Finding the strain along [001] under uniaxial stress at which HfSeS (P2_1/m) reaches a given uniaxial stress

For HfSeS (P2_1/m), the strain along [001] under uniaxial stress was sought at which the uniaxial stress equalled 2.060 GPa to within 0.200 GPa. The runs used r2SCAN+rVV10 in VASP. The workflow allowed runs at -1.6, -0.8, +0.8 and +1.6 % and at no other settings.

At +0.8 %, the first run gave 1.042 GPa.

Because more stretching needs more tensile stress, a result that was too low indicated which side to search next. The workflow ran +1.6 % and obtained 2.046 GPa. This met the tolerance, and no further runs were needed. In total, two runs were made.